The question is at which shear strain ε_xz the energy above the undeformed crystal of TiAl (P4/mmm) comes to 6.9 meV/atom, within 0.5 meV/atom. It is settled by LDA calculations run in the unnamed plane-wave code. The settings open to us are limited to +0.29, +0.57, +0.86, +1.14, +1.43, +1.71 and +2 %.

Starting at +2 %: 9.5 meV/atom. The energy rises as the crystal is deformed further. With the current value too high, that points to +1.71 %, which gives 7.0 meV/atom. The search ends with this run, as the result lies within the tolerance.